## Share of P replaced by As as a control parameter for the lattice parameter c of AlGa2In2P5 (Cm)

The share of P replaced by As at which the lattice parameter c of AlGa2In2P5 (Cm) reaches 10.0930 Å, within 0.0200 Å, was determined from SevenNet-l3i5 calculations performed with SevenNet 0.13.0. The search is limited to the values 0, 40, 60, 80 and 100 %, at which calculations can be performed.

A value of 10.1813 Å resulted from the initial run at 80 %.

A second run at 60 % was made to determine the direction, since the first value was too high. It yielded 10.0918 Å.

The target of 10.0930 Å is thus met within the tolerance, and the search was concluded after two runs.

Exactly 10.0930 Å would be reached at approximately 60.3 %, as estimated by interpolation between the runs.